# Adjusting biaxial strain in the (100) plane to reach a chosen maximum atomic spin moment in Mn2FeNi (P4/mmm)

Aim of this series: the biaxial strain in the (100) plane giving Mn2FeNi (P4/mmm) a maximum atomic spin moment of 2.801 μB within 0.004 μB, found from runs with PBEsol in VASP 6.6.1. We could run the calculations at -2.25, -1.5, -0.75 and 0 %, and at no other settings.

Run 1 was made at -2.25 % and gave 2.711 μB. The first run had used a setting at one end of the range, and its result was too low. Only settings on one side were left, so -0.75 % came next. It gave 2.776 μB.

From a straight line through the last two points, the target lay at about -0.17 %. At 0 %, the nearest available setting, the result was 2.800 μB. The search ended here, since the result was inside the tolerance. Total: three runs.